We look for a density of 7.662 g/cm³, to within 0.300 g/cm³, among 11 crystals with the fluorite structure, calculating the candidates one by one with WC in GPAW 26.7.0.

The table below lists the known mean atomic mass of each candidate.

| candidate | mean atomic mass (u) |
|---|---|
| SnO2 | 50.2 |
| CaCl2 | 37.0 |
| CoSi2 | 38.4 |
| TiO2 | 26.6 |
| CrSi2 | 36.1 |
| LaH2 | 47.0 |
| ZrO2 | 41.1 |
| HfO2 | 70.2 |
| ScH2 | 15.7 |
| LuH2 | 59.0 |
| CaF2 | 26.0 |

Within crystals with the fluorite structure, earlier results show the mean atomic masses and densities mostly rising together, with a higher mean atomic mass usually meaning a higher density. This is what guides our choice.

Our first choice is LaH2. Its density is 5.342 g/cm³. That is too low, so next comes a crystal with a higher mean atomic mass: LuH2, whose mean atomic mass is 59.0 u. It gives 9.653 g/cm³. A linear estimate from the last two results places the target near a mean atomic mass of 53.5 u. The closest remaining candidate is SnO2, at 50.2 u, which gives 7.651 g/cm³. This is the crystal we were looking for, and the search ends here.